# Searching crystals that contain tin for a target maximum atomic spin moment

The search asks which of 9 crystals that contain tin has a maximum atomic spin moment of 4.04 μB, within 0.10 μB. The maximum atomic spin moment is calculated with r2SCAN+rVV10 in VASP, one candidate at a time. The calculations start from crystal structures that had previously been relaxed with PBE.

The table below shows the density of states near the Fermi level of every candidate, as known from earlier calculations.

| candidate | structure | DOS within 0.2 eV of the Fermi level (states/eV per atom) |
|---|---|---|
| Sr2RuSnO6 | C2/m | 0.4 |
| NbFeSn2O6 | P4/mmm | 0.1 |
| Mn2CoSn | F-43m | 0.3 |
| Mn2FeSnO6 | R3 | 0.6 |
| TiSn | P-3m1 | 0.8 |
| Mn2CoSnO6 | R3 | 0.4 |
| Ba2RuSnO6 | P4/mmm | 0.2 |
| LaRu3Sn2 | P6/mmm | 0.9 |
| MnCu2SnS4 | I-42m | 0.0 |

In earlier results for crystals that contain tin, a smaller maximum atomic spin moment mostly appears together with a higher density of states near the Fermi level, and the search used this relation to decide which candidates to calculate. The first candidate is Mn2CoSn, which gives 3.80 μB. To bring the value up, the search turns to Ba2RuSnO6, which has a lower density of states near the Fermi level of 0.2 states/eV per atom. Its result is 1.61 μB. With Ba2RuSnO6, the result moved the wrong way despite the rule of thumb, so other factors besides the density of states near the Fermi level play a part. The search is continued. Being below the target, this calls for a lower density of states near the Fermi level. The next candidate is therefore MnCu2SnS4, whose density of states near the Fermi level of 0.0 states/eV per atom leads to 4.29 μB. Drawing a straight line through the two most recent results places the target near a density of states near the Fermi level of 0.0 states/eV per atom. The nearest remaining candidate is NbFeSn2O6 (0.1 states/eV per atom), which yields 4.09 μB. With this the search ended, since this crystal meets the target of 4.04 μB, after four runs in total.